**Locating a wanted maximum zone-centre phonon frequency without LO shift among crystals of space group Cmm2**

The maximum zone-centre phonon frequency without LO shift of 10 crystals of space group Cmm2 is calculated one by one with SevenNet-0+D3(BJ) in SevenNet 0.13.0 until one comes within 20.00 cm⁻¹ of 823.75 cm⁻¹.

The table below gives the known mean atomic mass of each candidate.

```
candidate      mean atomic mass (u)
ZrHfTi2Se8                       83
Ti2SiSnO8                        31
ZnIn2Se2S2                       74
ZrHfTi2S8                        52
ZnAl2Se2S2                       49
ZnGa2Se2S2                       61
SiSnPb2O8                        57
Zn2BeCdTe2Se2                    83
Ba3HfTi2O9                       55
Hf2SiSnO8                        53
```

Since earlier results for crystals of space group Cmm2 show that those with a higher mean atomic mass mostly have a lower maximum zone-centre phonon frequency without LO shift, the mean atomic mass of each candidate offered a guide to where its maximum zone-centre phonon frequency without LO shift would lie.

Starting with Zn2BeCdTe2Se2, the calculation gives 459.22 cm⁻¹. The result is too low. Turning to a lower mean atomic mass, the next candidate is SiSnPb2O8 (57 u), which gives 729.49 cm⁻¹. The last two results, joined by a straight line, point to a mean atomic mass of about 48 u. Running ZnAl2Se2S2 (49 u), the nearest remaining, gives 409.77 cm⁻¹. The rule of thumb does not hold for ZnAl2Se2S2, whose result moved away from the target. Other factors besides the mean atomic mass play a part, and the search goes on. With the value too low, a candidate with a lower mean atomic mass follows. Ti2SiSnO8, whose mean atomic mass is 31 u, gives 809.49 cm⁻¹. This is the crystal sought, since its result meets the target of 823.75 cm⁻¹.